# Finding the pressure that gives MgTe (wurtzite) the electronic permittivity we want

Which pressure gives MgTe (wurtzite) an electronic permittivity of 5.580, to within 0.004? We find out by calculating with PBE in the unnamed code. The settings we can actually compute are 0, 1.5, 3 and 6 GPa, and that is the full list.

Our first try is at 0 GPa, and it comes out at 5.496. Starting at an end of the range, we get a value that is too low. That leaves one direction to search in. 3 GPa comes next and gives 5.528. The value moves toward the target without reaching it. We step further to 6 GPa and get 5.582. That falls inside the tolerance around the target, and we are done after three runs. Interpolating between our runs, exactly 5.580 lies at about 5.89 GPa.

Let's put every run in one table, in the order we made them.

| pressure (GPa) | electronic relative permittivity |
|---|---|
| 0 | 5.496 |
| 3 | 5.528 |
| 6 | 5.582 |